Which strain along [11-20] under uniaxial stress gives SiGe11 (P3m1) a volume per atom of 22.290 Å³ within 0.020 Å³? Runs with Tersoff in LAMMPS answer this. Calculations can be run at -1.5, -0.75, 0, +0.75 and +1.5 % and at no other settings.

Run 1 at 0 %: 22.393 Å³.

−0.75 % comes next, because the value is too high and stretching a crystal usually gives it more volume. It yields 22.291 Å³.

That matches 22.290 Å³ within tolerance, and the search stops here, after two runs.